Tuning the minimum direct gap of Ga2GeTe (I-42d) through the thickness of a film with (110) faces

Target: a minimum direct gap of 0.93 eV for Ga2GeTe (I-42d), within 0.03 eV. The thickness of a film with (110) faces is varied in PBEsol runs with the unnamed plane-wave code. We can run at 4.2, 8.4, 12.6 and 16.8 Å only.

First run at 16.8 Å: 0.62 eV. The opening run took the outermost setting and fell short of the target. This leaves a single direction open. Moving to 12.6 Å gives 0.69 eV. The step helped but was too small, so 4.2 Å is tried next and gives 1.15 eV. The results at 4.2 Å and 12.6 Å bracket the target. The next run, at 8.4 Å, gives 0.92 eV. This is within tolerance of the target, so the search ends.

In order of execution, the runs described above were:

| thickness (Å) | minimum direct gap (eV) |
|---|---|
| 16.8 | 0.62 |
| 12.6 | 0.69 |
| 4.2 | 1.15 |
| 8.4 | 0.92 |